Looking among crystals of space group Cmcm for a given longitudinal speed of sound

I look among 13 crystals of space group Cmcm for one with a longitudinal speed of sound of 3.3 km/s, to within 0.2 km/s. Each candidate is calculated in turn with PET-OMAD-S in UPET.

I already have the mean atomic mass for each of them:

| candidate | mean atomic mass (u) |
|---|---|
| NbB | 52 |
| HfSi2 | 78 |
| Pd3Mo2 | 102 |
| Hf3AlC | 115 |
| TiAl2 | 34 |
| RbAg2I3 | 114 |
| Si | 28 |
| Hf3AlN | 115 |
| Mg3VN3 | 24 |
| InBr | 97 |
| AlWB | 74 |
| Ag2SiO3 | 49 |
| NbGe2 | 79 |

I go by a trend from earlier results for crystals of space group Cmcm: the ones with a higher mean atomic mass mostly have a lower longitudinal speed of sound.

For TiAl2, the first candidate, the longitudinal speed of sound is 7.2 km/s. Too high. I switch to a higher mean atomic mass, choosing InBr at 97 u: 2.5 km/s. Taking the last two results as a straight line, the target lies at a mean atomic mass near 86 u, so I calculate NbGe2 (79 u) next: 5.0 km/s. Stopping the search. The rule I followed, together with the results so far, points to a mean atomic mass between 79 u and 97 u for the crystal I am after. I have no untried candidate in that window. Of everything I computed, InBr came closest, at 2.5 km/s.